I looked for the biaxial strain in the (001) plane at which Cu2HgSnSe4 (I-42m) has a strain normal to the plane of −1.493 %, allowing 0.300 % either way, and used AM05 in SIESTA for every run. Runs can be done at -2, -1, +1 and +2 % and at no other setting.

My first run was at +2 %. It gave −2.866 %. The current value is too low. A crystal that is stretched in a plane usually gets thinner across it, so I chose +1 % as the next setting. It gave −1.422 %.

Since this lies within the tolerance, no further runs were needed. The search took two runs in total. Exactly −1.493 % would be reached at about +1.05 %, by interpolation between the runs.